This section looks for the biaxial strain in the (001) plane that gives Cr2CoSe4 (C2/m) a mean nearest-neighbour distance of 2.442 Å, within 0.001 Å. All runs use PBEsol in the unnamed code. Calculations are available only at -1.5, 0, +1.5 and +3 %.

The starting point is 0 %. There the value is 2.438 Å. A result that is too low calls for a change of setting. The change is chosen because stretching a crystal usually moves its atoms apart. +1.5 % is taken next. It yields 2.445 Å. No setting meets the tolerance. The target of 2.442 Å falls between the results for 0 % and +1.5 %. These two settings are neighbours. +1.5 % comes closest, at 2.445 Å. Linear interpolation puts the target at about +0.9 %.